Problem: which of 15 films that contain oxygen has an ionisation energy of 5.1 eV, within 0.2 eV? The ionisation energy is calculated with PBE in VASP, one candidate at a time. For each candidate, earlier calculations provide the mean nearest-neighbour distance:

```
candidate        crystal structure                     film  mean nearest-neighbour distance (Å)
MgZn2O3(110)                     –  10 Å, Mg at the surface                                 1.95
Na2Ag2TeO(100)                Cmm2                    8.2 Å                                 2.24
SiO2(100)                   rutile                    4.2 Å                                 1.70
LaLuO3(001)                   Pnma                    8.7 Å                                 2.21
LiCuO(110)                  I4/mmm                   18.1 Å                                 1.90
MgGaInO4(11-20)                R3m                    8.5 Å                                 1.98
Cs3ClO(010)                   Pnma                    6.7 Å                                 2.84
TaGaO4(010)                 Pmc2_1                   10.0 Å                                 1.95
ScAlO3(001)                   C2/m                   12.8 Å                                 1.93
ZrHfO4(010)                     Pc                    5.1 Å                                 2.01
Ge2N2O(010)                 Cmc2_1                   11.7 Å                                 1.79
Al4SiO8(001)                  C2/m                    7.4 Å                                 1.79
SrHfO3(100)                 I4/mcm                    8.7 Å                                 2.12
Al4GeO8(001)                  C2/m                   15.2 Å                                 1.80
CdO(110)               zinc blende                    5.5 Å                                 2.14
```

For films that contain oxygen, earlier results suggest that a larger mean nearest-neighbour distance mostly comes with a lower ionisation energy. The candidates are picked with this in mind.

Starting with Na2Ag2TeO(100), the result is 3.7 eV. That is too low, so a crystal with a smaller mean nearest-neighbour distance comes next: ZrHfO4(010), with a mean nearest-neighbour distance of 2.01 Å. It gives 7.2 eV. A straight line through the last two results puts the target at a mean nearest-neighbour distance of about 2.15 Å. Of the crystals left, CdO(110) comes nearest (2.14 Å) and gives 5.6 eV. Drawing a straight line through the last two results gives a mean nearest-neighbour distance of about 2.18 Å for the target. Next, then, is LaLuO3(001) (2.21 Å), with 5.2 eV. The search therefore ends here, after four runs, with the crystal that reaches 5.1 eV.